At which pressure does the density of states near the Fermi level of V2Ni (antifluorite) reach 1.776 states/eV per atom, within 0.008 states/eV per atom? This was determined with r2SCAN calculations in VASP. Before these calculations, the structures had been relaxed with PBE. Runs are restricted to 0, 3, 6 and 12 GPa.

At 0 GPa, the initial value is 1.823 states/eV per atom. The first run was made at one end of the available range, and its result was too high. Only settings on one side of it therefore remain, and the next run uses 6 GPa, which gives 1.736 states/eV per atom.

Joining the last two runs by a straight line gives an estimate of about 3.2 GPa, and the closest setting that can be used, 3 GPa, gives 1.778 states/eV per atom. With this value inside the tolerance, the search is complete.